At which biaxial strain in the (0001) plane does the maximum atomic spin moment of VSnSe4 (P-3m1) reach 1.161 μB? A deviation of 0.008 μB is allowed. The runs use PBE+D3(BJ) in VASP 6.6.1. The settings at which a calculation may be performed are restricted to -3.6, -2.4, -1.2 and 0 %.

Start at −1.2 %. The result is 1.276 μB. The value is above the target. The direction is not yet known. A second run at −2.4 % gives 1.223 μB.

The last two runs give a straight line. That line hits the target at roughly −3.8 %. So the next run is at −3.6 %. It yields 1.164 μB. The target is met within the tolerance. That ends the search after three runs.